**Looking through crystals of space group P3m1 to match a required elastic constant C11**

The question was which of 14 crystals of space group P3m1 would reach an elastic constant C11 of 72 GPa, to within 10 GPa. To answer it, the elastic constant C11 was calculated for one candidate after another with PET-OMat-S, using UPET. The following table gives the volume per atom of the candidates, which had been calculated earlier.

```
candidate    volume per atom (Å³)
MgSiAs2                    24.698
CoNiSn                     13.840
Cu7SiGe                    12.351
CoCu5Ag2                   13.355
MgPb2Se2S                  25.829
MgZn3Se4                   24.445
GaInP2                     23.643
TaNbVC3                    10.590
AlInAs2                    26.453
ScAl2InN4                  12.929
Zn4TeS3                    22.394
Cd5HgTe4Se2                34.316
TiTa2NbCo8                 12.529
Nb3WMo2C3                  13.408
```

Earlier results showed a trend for crystals of space group P3m1: those with a larger volume per atom mostly had a lower elastic constant C11. This guided which candidate was tried.

The first candidate was Zn4TeS3, with a calculated elastic constant C11 of 95 GPa. This was too high, so a crystal with a larger volume per atom was chosen next: GaInP2, whose volume per atom was 23.643 Å³. It gave 117 GPa. With GaInP2, the value moved away from the target instead of toward it. This showed that the volume per atom alone did not decide the result, and the search was continued. Because the result was too high, the search turned to a larger volume per atom. MgPb2Se2S, with a volume per atom of 25.829 Å³, gave 76 GPa. This crystal was therefore the one sought, found after three runs.